### Tuning the volume per atom of VCu3Se4 (P-43m) by changing the share of Se replaced by S

The task was to find the share of Se replaced by S that brought the volume per atom of VCu3Se4 (P-43m) to 19.2 Å³, within 0.1 Å³. Each run was a PBEsol calculation done in Quantum ESPRESSO. We could only run calculations at 0, 25, 50, 75 and 100 %, so we limited the search to these settings.

We began with a run at 25 %, which gave 20.2 Å³. That was too high. To learn which way the value changed, we ran a second calculation at 75 %, which gave 19.2 Å³. That was close enough, and the search ended here.